## Finding the pressure that gives RuSnAs2 (R3m) a chosen Fermi velocity

The target is a Fermi velocity of 4.85 ×10⁵ m/s for RuSnAs2 (R3m), within 0.01 ×10⁵ m/s. The setting to vary is the pressure. Each run uses PBEsol in VASP. We can run the calculation at 0, 0.5, 1 and 2 GPa, and at no other setting.

We start at 0 GPa. The result is 4.72 ×10⁵ m/s. An extreme setting was tried first. The value there is too low. Only one direction is left open. Setting 1 GPa is run next. It yields 4.77 ×10⁵ m/s. The last step went the right way but not far enough. So the next run is at 2 GPa, further on. It gives 4.85 ×10⁵ m/s. This matches the target of 4.85 ×10⁵ m/s within the tolerance. The search ends after three runs.